This brief searches 13 crystals that contain palladium for one whose mean nearest-neighbour distance is 2.69 Å, to within 0.02 Å. Each candidate is calculated in turn with SCAN, using VASP 6.6.1.

For every candidate, the mean atomic mass is known in advance and given below.

| candidate | structure | mean atomic mass (u) |
|---|---|---|
| Ti2Al2Cu2PdPt | P-4m2 | 72.3 |
| Sr2Pd4BiAsP2 | Amm2 | 94.7 |
| AuPdSn8 | C222 | 125.3 |
| CaPd2 | cubic Laves | 84.3 |
| PdTe2 | CdI2 type | 120.5 |
| AuPdGe2 | Pmn2_1 | 112.2 |
| BaPd2AsP | P4mm | 91.2 |
| NiPdGe | P4/nmm | 79.2 |
| Hf2Al3Pd | R-3m | 90.7 |
| TaPd | R-3m | 143.7 |
| Pd3Si2 | P-3m1 | 75.1 |
| PdS | P4_2/mmc | 69.2 |
| PdIr2 | I4/mmm | 163.6 |

Earlier results for crystals that contain palladium show that those with a higher mean atomic mass mostly have a larger mean nearest-neighbour distance. This guides the choice of candidates. Calculating BaPd2AsP first gives a mean nearest-neighbour distance of 2.63 Å. This is too low, so a crystal with a higher mean atomic mass is tried next: Sr2Pd4BiAsP2, whose mean atomic mass is 94.7 u. It gives 2.65 Å. Too low. A higher mean atomic mass should help, so AuPdGe2 (112.2 u) comes next and yields 2.55 Å. Against expectation, AuPdGe2 gives a value further from the target, so the mean atomic mass is only part of the picture. The search continues. To bring the value up, the search moves to a higher mean atomic mass. With 143.7 u, TaPd is chosen, and it gives 2.83 Å. A linear estimate from the last two results places the target near a mean atomic mass of 127.9 u. The closest remaining candidate is AuPdSn8 (125.3 u), which yields 2.80 Å. Since the value is too high, we turn to PdTe2, with a lower mean atomic mass of 120.5 u. The result is 2.70 Å. This crystal is the one that was looked for, and the search ends here.